The aim here is to find the share of Ga replaced by In at which the density of GaAlP2 (R3m) equals 3.59 g/cm³ to within 0.02 g/cm³. The calculations use PET-OMat-S as implemented in UPET 0.3.1. Calculations are available only at 0, 33.3, 66.7 and 100 %.

The first run, at 0 %, gives 3.16 g/cm³. A value that is too low at the extreme setting of the range leaves only one direction open. The search continued with 33.3 % and obtained 3.32 g/cm³.

From a linear estimate through the last two points, the target lies at about 89 %. The next run therefore uses 100 % and gives 3.60 g/cm³. This meets the target 3.59 g/cm³ within the tolerance, and no further run is needed.